## Choosing the biaxial strain in the (0001) plane at which Ca2AsCl (P3m1) attains a required electronic permittivity

At which biaxial strain in the (0001) plane does the electronic permittivity of Ca2AsCl (P3m1) reach 5.12, to within 0.01? Calculations with PBEsol in Quantum ESPRESSO are used to find out. Calculations can be run only at the following settings: -1.5, 0, +1.5 and +3 %.

Starting at 0 %, we obtain 5.18. The value is too high. A single run cannot tell us in which direction to move, so we try -1.5 % next, which gives 5.25.

From the last two runs, a linear estimate places the target near +1.3 %. The run at +1.5 %, the nearest available, yields 5.12. This is within the tolerance of the target, and the search is complete.